# Adjusting the mean nearest-neighbour distance of NbP (I4_1md) by varying the biaxial strain in the (001) plane

The question is at which biaxial strain in the (001) plane the mean nearest-neighbour distance of NbP (I4_1md) reaches 2.5280 Å, within 0.0007 Å. Calculations with PET-OMAD-S in UPET 0.3.1 provide the answer. Calculations are available only at -0.8, 0, +0.8 and +1.6 %, so the search is confined to these settings.

The search begins at 0 %, where the value is 2.5187 Å. It is known that stretching a crystal usually moves its atoms apart. As the result so far was too low, the search continued with +1.6 %, yielding 2.5277 Å. This lies within the tolerance, and the search ended there.